# Target mean nearest-neighbour distance for ThO2 (Pnma): a search over strain along [010] under uniaxial stress

Question: what strain along [010] under uniaxial stress gives ThO2 (Pnma) a mean nearest-neighbour distance of 2.323 Å, within 0.001 Å? The runs below use r2SCAN as implemented in the unnamed plane-wave code. I can run calculations only at the following settings: -2, -1, 0, +1 and +2 %.

I start at +1 % and obtain 2.328 Å.
That is too high, and one run does not show which way to go, so I try 0 %. It gives 2.335 Å.
A straight line through the last two runs reaches the target at about +1.7 %. The nearest available setting is +2 %, which gives 2.322 Å.
It matches the target of 2.323 Å within the tolerance. Search complete.